# Finding the thickness of a film with (100) faces at which KLi2PS4 (I-42m) reaches a target band gap

At which thickness of a film with (100) faces the band gap of KLi2PS4 (I-42m) comes to 2.471 eV, within 0.020 eV, is settled here by calculations with PBEsol in SIESTA 5.4.2. Before these calculations, all structures were relaxed with PBE. Only the settings 6.5, 9.8, 13 and 16.3 Å were available for the runs.

The first run, at 16.3 Å, gives 2.382 eV. Because the opening run already used the outermost setting and came out too low, the search could move in one direction only. The next run used 13 Å, with the result 2.461 eV. Since this result is close enough to the target of 2.471 eV, the search ends.